Runs with HSE06@PBE in GPAW are used to find the thickness of a film with (11-20) faces at which BN (wurtzite) reaches a band gap of 3.6 eV. A deviation of up to 0.1 eV is accepted. These calculations start from structures relaxed with PBE. Calculations are available only at 3.8, 6.4, 8.9 and 11.5 Å.

Run 1 is at 6.4 Å and gives 5.1 eV. The value so far is above the target. The direction of change is not yet known. A second run at 11.5 Å gives 5.5 eV. The last change increased the distance to the target. The search switches to 3.8 Å. The result is 3.6 eV. This value is close enough to the target. The search is complete.

The runs described above are listed below in the order in which they were made.

| thickness (Å) | band gap (eV) |
|---|---|
| 6.4 | 5.1 |
| 11.5 | 5.5 |
| 3.8 | 3.6 |